Which pressure gives Ta (bcc) a mean nearest-neighbour distance of 2.8326 Å, within 0.0030 Å? Runs with PBE in CP2K 2026.2 settle this. The runs are restricted to 0, 4, 8 and 12 GPa, and no other settings are available.

We start at 0 GPa and obtain 2.8690 Å. The current result is too high. Given that pressure usually brings the atoms closer together, 4 GPa is the sensible next choice, and it yields 2.8497 Å. A linear estimate from the last two runs puts the target near 7.5 GPa. We take the closest setting, 8 GPa, and obtain 2.8319 Å. That is close enough to the target, so we stop here.